### Locating the strain along [11-20] under uniaxial stress that gives CuBiP2Se6 (P-31c) a chosen volume per atom

Calculations with PBE+D3(BJ), run in VASP, are used to find the strain along [11-20] under uniaxial stress at which CuBiP2Se6 (P-31c) has a volume per atom of 23.80 Å³ to within 0.01 Å³. The available settings are limited to -1.5, -0.75, 0, +0.75 and +1.5 %.

A first run at +0.75 % yields 23.86 Å³.

So far the value is too high. It is known that stretching a crystal usually gives it more volume. Accordingly, 0 % is tried next and gives 23.80 Å³. That is close enough to 23.80 Å³, and the search finishes here.